The question is at which strain along [1-100] under uniaxial stress the mean nearest-neighbour distance of Sc5Al3N8 (R-3m) reaches 2.1243 Å, within 0.0040 Å. Calculations with r2SCAN in VASP 6.6.1 answer it. Runs can be carried out at -4.5, -3, -1.5 and 0 % and at no other settings.

A first calculation at 0 % yields 2.1527 Å. At this point the value is too high. The relevant fact is that stretching a crystal usually moves its atoms apart. This points to -1.5 % as the next setting. The run gives 2.1229 Å. This value is close enough to 2.1243 Å. The search ends after two runs.